The share of Sn replaced by Ge at which the lattice parameter a of CdSnAs2 (I-42d) reaches 8.6328 Å, within 0.0100 Å, is determined from PBEsol calculations performed with GPAW. Calculations were restricted to 0, 25, 50, 75 and 100 %.

The first run, at 50 %, gives 8.5151 Å. A value below the target is obtained, so a second point is required to establish the trend. At 0 %, 8.6291 Å results. The target of 8.6328 Å is thus met within the tolerance, and no further runs were required.